The task is to find the biaxial strain in the (0001) plane that gives In3P2N (P3m1) a mean nearest-neighbour distance of 2.3747 Å within 0.0010 Å. Each run is a SevenNet-l3i5 calculation in SevenNet 0.13.0. Only -1.6, -0.8, 0, +0.8 and +1.6 % are available as settings for the runs.

The first run is at +1.6 % and gives 2.3772 Å. So far the value is too high. The next setting follows from the fact that stretching a crystal usually moves its atoms apart, which points to +0.8 %. Its result is 2.3711 Å. The search ends without a match. The results for +0.8 % and +1.6 %, which are adjacent settings, bracket 2.3747 Å, yet both miss the tolerance. Best is +1.6 % with 2.3772 Å, and interpolating linearly gives about +1.27 %.